Aim: find among 10 crystals that contain nitrogen one whose density is 9.2 g/cm³, within 0.2 g/cm³. Candidates are run one by one with PBEsol in Quantum ESPRESSO 7.5. The mean atomic mass of every candidate is already known and is listed below.

```
candidate    structure  mean atomic mass (u)
MoN2             P-6m2                    41
GeSn2N4         P2_1/m                    52
Zr2HfNb2N5         R3m                    62
Ca6AsPN2        Pmn2_1                    37
ZrHf2N2           P2/m                    95
ZrMoN2            P3m1                    54
ZrRu3N4           Cmmm                    56
AlGa2InP2N2         P2                    46
Sc3In5N8          Cmm2                    51
Cr2FeRuN        P4/mmm                    55
```

Previous results suggest that, for crystals that contain nitrogen, the density is mostly higher where the mean atomic mass is higher. Candidates are picked with this in mind.

The first candidate is AlGa2InP2N2, and its density comes out as 4.7 g/cm³.

Since that is too low, ZrRu3N4 is run next for its higher mean atomic mass (56 u). It gives 9.3 g/cm³.

That is the one. Two runs in all.